Finding the right share of Br replaced by Cl for a target lattice parameter a in Cd3Br4F2 (I4/mmm)

My question here is simple: what share of Br replaced by Cl brings the lattice parameter a of Cd3Br4F2 (I4/mmm) to 7.667 Å, give or take 0.020 Å? To find out, I ran optB88-vdW calculations in CP2K. Only the following settings could be computed: 0, 25, 50, 75 and 100 %.

My first run, at 25 %, gives 7.964 Å. Since the value is too high and one run cannot show the direction, I added a run at 0 %. It gives 8.064 Å. Drawing a straight line through the last two results, I expect the target near 99 %. I ran the closest available setting, 100 %, and got 7.680 Å. That is close enough to the target of 7.667 Å, so the search ends after three runs.

I have gathered all of these runs in the table that follows, listed in the order I ran them.

| share replaced (%) | a (Å) |
|---|---|
| 25 | 7.964 |
| 0 | 8.064 |
| 100 | 7.680 |